**Screening crystals that contain antimony for a given volume per atom**

Among 15 crystals that contain antimony, I looked for one with a volume per atom of 14.872 Å³ (within 0.700 Å³), calculating candidates one by one with MACE-MPA-0 in MACE. Below, the candidates are listed with their mean atomic mass, known in advance.

```
candidate           mean atomic mass (u)
Lu2GaPt8Sb (R3m)                   175.2
Sb3As5Te6 (Pm)                     107.5
LaSbTe3 (P2_1/m)                   128.7
Al2GaSb3 (Imm2)                     81.5
Sn8Sb4Br3Cl (R-3m)                 107.0
Sb2Se3 (Pnma)                       96.1
LaInRh2Sb (I4mm)                   116.3
Ca8Bi3SbO2 (Amm2)                   78.7
GaB3SbP3 (R3m)                      39.6
Al4Sb2AsP (Cm)                      57.2
Na3SbS4 (I-43m)                     39.9
BSbO4 (I-4)                         32.8
Ag6SbAsO8 (P23)                     60.7
GaInSbAs (Pmm2)                     95.3
AlGaIn2SbAs3 (Cm)                   84.1
```

As a guide, earlier results for crystals that contain antimony suggest that a higher mean atomic mass usually goes with a larger volume per atom, and candidates are chosen on that basis.

Starting with LaSbTe3, the result is 33.784 Å³.

That is too high, so the next candidate should have a lower mean atomic mass: BSbO4, at 32.8 u. It gave 13.598 Å³.

Draw a straight line through the last two points. It reaches the target at a mean atomic mass of roughly 38.9 u. GaB3SbP3, at 39.6 u, is the closest match left. It gives 15.175 Å³.

This is the crystal in question, and the search ends after three runs.